At which pressure does TaVO5 (I4mm) reach a density of 4.55 g/cm³, within 0.01 g/cm³? We settle this with PBEsol calculations done in Quantum ESPRESSO 7.5. Only the settings 0, 2, 4 and 6 GPa are available for runs.

At 0 GPa, the starting point, the result is 4.37 g/cm³. Our current value was too low. Physics helps here: pressure raises the density. That fixes the side of the next setting, 2 GPa, and the run there gave 4.42 g/cm³. A straight line through the last two runs reaches the target at about 7.2 GPa. The nearest setting available is 6 GPa, and it gives 4.54 g/cm³. This result is inside the tolerance, so the search is complete.